Target: a volume per atom of 30.37 Å³ for InSe (P6_3/mmc), within 0.02 Å³. Setting: strain along [1-100] under uniaxial stress. Method: HSE06+D3 in VASP. The available settings are limited to -1, 0, +1 and +2 %.

We start at 0 %, which gives 30.27 Å³. The value so far is too low. Since stretching a crystal usually gives it more volume, the next run uses +2 %, which gives 30.51 Å³. By a linear estimate from the last two points, the target sits at about +0.8 %. The run at +1 %, the closest available, gives 30.38 Å³. That falls within tolerance, which finishes the search in three runs.

All of the runs above appear in the following table, in order of execution.

<table>
<tr><th>strain (%)</th><th>volume per atom (Å³)</th></tr>
<tr><td>0</td><td>30.27</td></tr>
<tr><td>2</td><td>30.51</td></tr>
<tr><td>1</td><td>30.38</td></tr>
</table>